We ask at which biaxial strain in the (100) plane the band gap of Ge (P4_32_12) reaches 1.66 eV, within 0.02 eV, and answer this with calculations using revPBE0 in VASP. The structures we use had previously been relaxed with a different method, HSE06. We restrict the runs to -1.5, 0, +1.5 and +3 %, and no intermediate settings are computed.

At +1.5 %, the first calculation yields 1.48 eV. The first value is too low, but the way up is not yet clear. A run at 0 % gives 1.61 eV. Still short of the target after a step in the right direction, the search proceeds to -1.5 % and finds 1.67 eV. This meets the target of 1.66 eV within the tolerance, so no further runs are needed. Between the runs, an interpolation places the exact value of 1.66 eV at about -1.25 %.